To find out which share of Zn replaced by Be gives ZnTe (zinc blende) a refractive index of 2.813, within 0.010, we carry out a series of PBEsol calculations in the unnamed code. Calculations are available only at the following settings: 25, 50, 75 and 100 %.

At 100 %, the first run gives 2.745. The opening run was placed at the edge of the range of settings. Its result fell short of the target, which leaves only the settings on one side to explore. Moving to 50 % gives 2.870. The last two runs, joined by a straight line, suggest about 73 %. We therefore try 75 %, the nearest available setting, which gives 2.811. That is close enough to the target of 2.813, and the search stops.